Which of 11 crystals that contain aluminium has a formation energy of −2.88 eV/atom within 0.09 eV/atom? Candidates calculated in turn with PBEsol using the unnamed code.

From earlier calculations, volume per atom is already available for each candidate:

```
candidate                  volume per atom (Å³)
Al2InSbP2 (P3m1)                         24.759
AlInS3 (R3c)                             19.250
Mg2AlInP2O10 (P2_1)                      13.281
NbAl2SbO8 (Cm)                           11.808
Al2CuIr (Cmme)                           13.236
V2AlC (P6_3/mmc)                         11.689
AlGaBiP (P3m1)                           25.437
ThAlRh (P-62m)                           19.986
Al4GaN5 (I-4)                            10.656
ScAlO3 (cubic perovskite)                 9.397
Ti2AlPt (P4/mmm)                         15.553
```

Previous results for crystals that contain aluminium: larger volume per atom, mostly higher formation energy. Used to order the candidates. Start with Mg2AlInP2O10: −2.49 eV/atom. Too high, so the search moves to a smaller volume per atom. Al4GaN5, with 10.656 Å³, gives −1.28 eV/atom. Away from the target with Al4GaN5, contrary to what volume per atom suggested. Continuing the search. Since the value is too high, the next candidate has a smaller volume per atom: ScAlO3 with 9.397 Å³, giving −2.94 eV/atom. Accepted as the crystal looked for. Total: three runs.